# Pressure needed to reach a target lattice parameter c in TiGeO4 (Cmmm)

The task is to find the pressure at which TiGeO4 (Cmmm) has a lattice parameter c of 2.888 Å, to within 0.001 Å. The calculations use PBEsol in VASP. The data set covers the settings 0, 2.5, 5 and 7.5 GPa and no others.

The search starts at 0 GPa, and the value there is 2.894 Å. Because pressure usually shortens the lattice parameters, a result that is too high tells us which side to search on. The next run uses 2.5 GPa and gives 2.888 Å. This is within the tolerance, so the search ends here.